**Log: transverse speed of sound of ScInN2 (R-3m) as a function of biaxial strain in the (10-10) plane**

I am searching for the biaxial strain in the (10-10) plane that brings the transverse speed of sound of ScInN2 (R-3m) to 3.93 km/s, within 0.02 km/s. Each run is a PBEsol calculation in Quantum ESPRESSO. My runs have to be done at one of -2.4, -1.2, 0, +1.2 and +2.4 %.

Run 1 at 0 %: 4.10 km/s. The value is above the target. To find out which way to move, I ran +2.4 %, which gives 3.86 km/s. A straight line through the last two runs reaches the target at about +1.7 %. The nearest setting available is +1.2 %, which gives 3.98 km/s. No setting hits the target. +1.2 % and +2.4 % are neighbours, and 3.93 km/s lies between their results, but neither is within tolerance. The closest is +1.2 % with 3.98 km/s. A straight line between the two reaches 3.93 km/s at about +1.7 %.

Below is each run I described above, listed in the order of running.

| strain (%) | transverse speed of sound (km/s) |
|---|---|
| 0 | 4.10 |
| 2.4 | 3.86 |
| 1.2 | 3.98 |